The question here is at which biaxial strain in its plane the ionisation energy of Sb2Te3 (single layer) comes within 0.02 eV of 5.23 eV. I answered it with r2SCAN+D3(BJ) calculations in VASP. The crystal structures come from an earlier relaxation with PBEsol. My runs can be set up at 0, +1.5, +3 and +6 % and nowhere else.

My first run was at 0 %, and the result is 5.02 eV. At the extreme setting used first, the result was too low. I therefore turned to the remaining side and ran +3 %, which gives 5.22 eV. With this result the search is finished, after two runs in total.